## Tuning the band gap of LaNbSi2O8 (I-4m2) by biaxial strain in the (001) plane

At which biaxial strain in the (001) plane does the band gap of LaNbSi2O8 (I-4m2) reach 2.618 eV, within 0.002 eV? Calculations with r2SCAN in GPAW 26.7.0 answer this. All structures come from an earlier relaxation with PBE. We can run at 0, +0.75, +1.5 and +2.25 %. No other settings are possible.

We start at +2.25 %. The result is 2.476 eV. The first run at an extreme setting gave a value that was too low. This leaves settings on one side only. We therefore try +0.75 %. The result is 2.614 eV.

That step helped, but not enough. We go on to 0 %. There the value is 2.618 eV. This falls within the tolerance of the target value, 2.618 eV. The search ends after three runs.